The question addressed was which of 11 crystals of space group Pm that contain nitrogen would have a volume per atom of 16.81 Å³ with a tolerance of 0.20 Å³. Calculations with LDA in CP2K were performed on one candidate at a time.

The following table gives the mean atomic mass of each candidate, which was known before the search began.

```
candidate     mean atomic mass (u)
Zr2CN                         52.1
AlBN2                         16.5
AlIn3N4                       53.4
Al2Ga2AsN3                    38.8
GaIn3AsN3                     66.4
YAlGa2N4                      38.9
ScIn3N4                       55.7
Al6As4PN                      42.2
Y2Sc6AlInN10                  36.5
Y3AlGa3InN8                   45.6
GaAlN2                        31.2
```

Earlier work on crystals of space group Pm that contain nitrogen had shown a general tendency for a higher mean atomic mass to accompany a larger volume per atom, and the search followed this tendency. The search began with Y3AlGa3InN8, which gave a volume per atom of 13.78 Å³. The value lay below the target, so the search moved to a higher mean atomic mass. For AlIn3N4, with 53.4 u, the calculation gave 13.87 Å³. Being too low, the result led to the choice of GaIn3AsN3, a crystal with a higher mean atomic mass of 66.4 u, which yielded 16.71 Å³. The value agreed with the target of 16.81 Å³, so this crystal was taken as the one sought.